Task: find the biaxial strain in its plane at which V2O5 (single layer) has a mean nearest-neighbour distance of 1.7100 Å (tolerance 0.0005 Å). Calculations are run with PBE in Quantum ESPRESSO. No settings other than -0.75, 0, +0.75 and +1.5 % can be run.

Run 1, at 0 %: 1.7028 Å. Result so far: too low. It is known that stretching a crystal usually moves its atoms apart. Accordingly, +1.5 % was run next and gave 1.7098 Å. This meets the target of 1.7100 Å within the tolerance. No further runs were made.